### Searching crystals that contain scandium for a wanted electronic permittivity

The question was which of 11 crystals that contain scandium had an electronic permittivity of 3.693, within 0.060. We calculated the electronic permittivity one candidate at a time, with r2SCAN+D3(BJ) in the unnamed plane-wave code. The crystal structures had been relaxed with r2SCAN before these calculations.

The table shows the minimum direct gap of the candidates, as found in earlier calculations.

| candidate | minimum direct gap (eV) |
|---|---|
| MgSc2GeO6 (P2_1/c) | 5.1 |
| Sc2TaNbO8 (P2) | 4.2 |
| ScInO3 (Cm) | 3.2 |
| YScO3 (Cm) | 4.4 |
| Y2ScAg3O6 (C2/m) | 2.8 |
| Y2ScCu3O6 (C2/m) | 2.8 |
| ScAl3O6 (R-3) | 5.8 |
| ScAl2InO6 (Cm) | 4.0 |
| Y2ScAu3O6 (C2/m) | 2.8 |
| Sc2NbSbO8 (Cm) | 4.2 |
| Na3Y2ScO6 (C2/m) | 5.0 |

Earlier results for crystals that contain scandium showed a pattern. Those with a larger minimum direct gap mostly had a lower electronic permittivity. This guided the choice.

A first calculation on ScInO3 gave an electronic permittivity of 4.285.

That was too high. So a crystal with a larger minimum direct gap came next: ScAl2InO6, with 4.0 eV. It gave 3.709.

That was within the tolerance, so this crystal was the one sought. No more crystals were tried.